At what biaxial strain in the (0001) plane does the mean nearest-neighbour distance of Si9GeC2 (P3m1) reach 2.1458 Å, within 0.0010 Å? This is determined by calculations with PET-MAD-S 1.6 in UPET. The runs are restricted to the settings 0, +0.75, +1.5 and +2.25 %. Intermediate values cannot be computed.

The search begins at +2.25 %, with a result of 2.1607 Å. The value obtained is too high. Physically, stretching a crystal usually moves its atoms apart. The search accordingly proceeds to +1.5 %, with a result of 2.1534 Å.

From a straight line through the last two points, about +0.72 % is expected to meet the target. The nearest setting is +0.75 %, and it gives 2.1464 Å. The target is 2.1458 Å, and this result falls within the tolerance. The search ends after three runs.